**Search among films with (100) faces for a set band gap**

Question: which of 13 films with (100) faces has a band gap of 2.90 eV, within 0.10 eV? The band gap is calculated for one candidate at a time, with PBE in VASP.

Each candidate already has a calculated mean nearest-neighbour distance. These are:

| candidate | crystal structure | film | mean nearest-neighbour distance (Å) |
|---|---|---|---|
| AlGa4P5(100) | I-4 | 13.1 Å | 2.3830 |
| In3SbAsP(100) | Imm2 | 4.4 Å | 2.6093 |
| NaLiC2(100) | Imm2 | 6.1 Å | 1.8138 |
| SrTiO3(100) | I4/mcm | 5.6 Å | 1.9772 |
| Cd3Hg2Te4Se(100) | I-4m2 | 4.6 Å | 2.7409 |
| MnCo2B3(100) | – | 8 Å, Mn at the surface | 1.9298 |
| Sc5AlN6(100) | C2/m | 6.7 Å | 2.1449 |
| Al2Cd(100) | I4/mmm | 9.1 Å | 2.8147 |
| Ti5Al9Ga6(100) | – | 10 Å, Ga at the surface | 2.7203 |
| NbW2(100) | I4/mmm | 6.4 Å | 2.6449 |
| V3Mn3Se2O10(100) | – | 10 Å, Se at the surface | 1.9423 |
| Mg3Zn5In2(100) | – | 8 Å, In at the surface | 2.7779 |
| NbWMo(100) | Fmm2 | 4.8 Å | 2.5556 |

Guide for the choice: in earlier results for films with (100) faces, a larger mean nearest-neighbour distance mostly comes with a smaller band gap. First candidate: Mg3Zn5In2(100), with a band gap of 0.00 eV. To bring the value up, MnCo2B3(100) is chosen (mean nearest-neighbour distance 1.9298 Å, smaller). Result: 0.00 eV. The result is below target. Next comes NaLiC2(100), whose mean nearest-neighbour distance is smaller at 1.8138 Å, and it gives 3.36 eV. After three runs, still no crystal found. Target: 2.90 eV. Going by the results and the search rule, the mean nearest-neighbour distance of the wanted crystal should lie between 1.8138 Å and 1.9298 Å. None of the remaining candidates lies there. The nearest result was that of NaLiC2(100), 3.36 eV.